Using GPAW 26.7.0 with PBEsol, a series of runs is made to locate the share of In replaced by Al at which the formation energy of ScInN2 (Cm) matches −0.929 eV/atom to within 0.030 eV/atom. Calculations can be run only at the following settings: 0, 33.3, 66.7 and 100 %.

The first run, at 100 %, gives −1.599 eV/atom.

The first run was made at one end of the range of settings, and its value came out too low. Only settings on one side of it therefore remain, so 66.7 % was run next, giving −1.359 eV/atom.

The last two points, joined by a straight line, meet the target at around 7 %. Taking the nearest available setting, 0 %, the result is −0.916 eV/atom.

The target is reached to within tolerance, and the search ends.